Tuning the electron affinity of CdSe (zinc blende) by thickness of a film with (110) faces

The aim is to find the thickness of a film with (110) faces at which the electron affinity of CdSe (zinc blende) reaches 3.88 eV, within 0.02 eV. Calculations with HSE06 in VASP are used to answer this. Before these calculations, all structures had been relaxed using PBE. Calculations are available only at 6.6, 8.7, 10.9 and 13.1 Å, so the question can be answered only for these settings.

Starting at 13.1 Å, the calculation returns 4.28 eV. Because the opening run at the extreme end of the range already produced a value above the target, the search could move in one direction only. At 8.7 Å the result was 4.08 eV. The direction of the last step was correct, but the target was not reached. Continuing to 6.6 Å gives 3.88 eV. That value is acceptable, and the search is complete.